Finding the pressure that gives HfPdSi (Pnma) a chosen minimum optical phonon frequency

At which pressure does the minimum optical phonon frequency of HfPdSi (Pnma) reach 123.5 cm⁻¹, to within 0.7 cm⁻¹? We answer this with PET-MAD-S 1.6+D3(BJ) calculations in UPET. Runs are possible only at the following settings: 0, 5, 10 and 15 GPa.

We start at 0 GPa and obtain 108.8 cm⁻¹. Since the first run already used a setting at the edge of the range and gave too low a value, only one direction is left. The run with 10 GPa gives 119.0 cm⁻¹. A straight line through the two latest results hits the target at about 14.4 GPa. The closest setting is 15 GPa, with a result of 123.4 cm⁻¹. This meets the target of 123.5 cm⁻¹ within the tolerance, so no further runs are needed. In total the search took three runs.